Which of 10 crystals that contain beryllium has a Young's modulus of 189 GPa, within 8 GPa? The Young's modulus is calculated with MACE-MPA-0 in MACE, one candidate at a time. The table lists the volume per atom of each candidate from earlier calculations.

| candidate | structure | volume per atom (Å³) |
|---|---|---|
| Be4TeS7 | F-43m | 20.168 |
| Mg2BeO3 | Imm2 | 10.373 |
| LaYBe3As4 | P-6m2 | 23.383 |
| Be4GaRe | F-43m | 9.747 |
| ZnBePb2As4 | I-42m | 25.454 |
| TaVBe2Ga2 | P-6m2 | 12.732 |
| BeCo | CsCl type | 8.655 |
| BeTe | wurtzite | 23.372 |
| CrBeN2 | P6_3/mmc | 7.276 |
| Be4CdTeS4 | R3m | 18.303 |

The choice is guided by earlier results for crystals that contain beryllium: where the volume per atom is larger, values of Young's modulus are mostly lower.

1. The first candidate is Be4CdTeS4, with a Young's modulus of 83 GPa.
2. Too low. Moving to a smaller volume per atom, the next candidate is Be4GaRe (9.747 Å³), which yields 201 GPa.
3. A straight line through the last two results puts the target at a volume per atom of about 10.617 Å³. Of the crystals left, Mg2BeO3 comes nearest (10.373 Å³), and it gives 168 GPa.

Of all three runs, the one closest to the goal was that of Be4GaRe, at 201 GPa. By the results so far and the guiding rule, the crystal sought should have a volume per atom between 9.747 Å³ and 10.373 Å³, yet no candidate still untried lies there, and the search ends.